**Search over pressure for a target mean nearest-neighbour distance of SnPb6S7 (R-3m)**

The aim is a mean nearest-neighbour distance of 2.91 Å for SnPb6S7 (R-3m), within 0.01 Å, and the pressure needed for it is determined by calculation (PET-MAD-S 1.6, UPET). Runs are possible at 0, 1.5, 3 and 4.5 GPa and at no other settings.

A first run was made at 0 GPa, giving 2.98 Å.

The value obtained so far is too high. Since pressure usually brings the atoms closer together, the next run is made with 3 GPa, which gives 2.93 Å.

A linear estimate from the last two runs places the target near 4.2 GPa. The closest available setting is 4.5 GPa, where 2.91 Å was obtained.

This agrees with the target of 2.91 Å within the tolerance. The search is therefore completed, after three runs.